To find a volume per atom of 19.5 Å³, within 0.7 Å³, among 8 crystals of space group P4_122, we evaluate the candidates one at a time with PBE in the unnamed plane-wave code. Each candidate's mean atomic mass is known in advance, as the following table shows.

| candidate | mean atomic mass (u) |
|---|---|
| MgH2 | 8.8 |
| SiO2 | 20.0 |
| Ge | 72.6 |
| Si | 28.1 |
| P | 31.0 |
| C | 12.0 |
| B | 10.8 |
| Sn | 118.7 |

For crystals of space group P4_122, earlier results link a higher mean atomic mass to a larger volume per atom in most cases, and the search relies on this link.

First in line is B, with a calculated volume per atom of 7.5 Å³. Since the value is too low, the search moves to P, whose mean atomic mass is higher at 31.0 u. Its result is 24.0 Å³. The linear estimate from the two latest results points to a mean atomic mass near 25.5 u. The closest remaining candidate is Si, at 28.1 u, which yields 19.7 Å³. This crystal is the one the search looks for, so the search ends.